On the biaxial strain in the (001) plane required for a prescribed volume per atom of LaB2C2 (P4/mbm)

The target is a volume per atom of 11.93 Å³ for LaB2C2 (P4/mbm), within 0.03 Å³. The corresponding biaxial strain in the (001) plane is located by a sequence of PET-OMat-S calculations in UPET. Within the present scheme, calculations are possible exclusively at -1, 0, +1 and +2 %.

The search begins at 0 %, where the value is 11.57 Å³. The current value is too low. It is known that stretching a crystal usually gives it more volume. The search therefore moves to +2 %, which yields 11.93 Å³. With this result inside the tolerance, the search ends.